The question is which biaxial strain in the (001) plane brings the density of ZrO2 (P2_1/c) to 5.87 g/cm³, within 0.01 g/cm³. Each run uses LDA in CP2K 2026.2. Available settings for runs: 0, +0.75, +1.5 and +2.25 %, and none in between.

The first run, at 0 %, gives 6.03 g/cm³. It is known that stretching a crystal usually lowers its density. With the current value too high, the next setting is +1.5 %, giving 5.92 g/cm³. The last two runs, joined by a straight line, point to about +2.18 %. +2.25 % is the closest available and gives 5.87 g/cm³. The result lies within tolerance, and the search is complete after three runs.

The runs above, in sequence:

```
strain (%),density (g/cm³)
0,6.03
1.5,5.92
2.25,5.87
```